Value of share of Si replaced by Bi giving a required lattice parameter c for TiSi (Pnma)

Sought: the share of Si replaced by Bi at which TiSi (Pnma) has a lattice parameter c of 5.087 Å, within 0.008 Å. Calculated with LDA in VASP. The available settings are limited to 0, 6.25, 12.5 and 25 %.

At 12.5 % the result is 5.002 Å. Too low, with no direction known from one run. A second run at 0 % yields 4.930 Å. The last two runs, joined by a straight line, put the target at about 27.3 %. The run at 25 %, nearest available, gives 5.092 Å. That is close enough to the target, so the search stops here.